**Finding the share of Hf replaced by In that gives HfN (rock salt) the wanted lattice parameter a**

At which share of Hf replaced by In does the lattice parameter a of HfN (rock salt) come to 4.6946 Å, within 0.0010 Å? Calculations with MACE-MPA-0 in MACE answer this. Keep in mind that calculations are possible at 0, 25, 50, 75 and 100 % only.

At 50 %, the first run gives 4.6255 Å. The value is too low. One run alone does not tell the direction, so we try 0 % next and get 4.5336 Å.

Wrong direction. On the other side, at 75 %, the result is 4.6914 Å. Right direction, but not far enough yet. A run at 100 % gives 4.6943 Å. This result lies within the tolerance, and the search ends here.